Goal: a minimum direct gap of 4.587 eV for SiGeN2O (P2_1), within 0.020 eV, by varying the biaxial strain in the (100) plane. All runs use r2SCAN in the unnamed plane-wave code. Runs are possible only at -0.75, 0, +0.75 and +1.5 %.

The search starts at +1.5 % with a result of 4.255 eV.

The first run was made at an end of the range, and its value falls short of the target. This leaves settings on one side only, and +0.75 %, run next, gives 4.374 eV.

A straight line through the last two runs reaches the target at about -0.59 %. The nearest available setting, -0.75 %, gives 4.584 eV.

With this result inside the tolerance, the search for 4.587 eV is complete.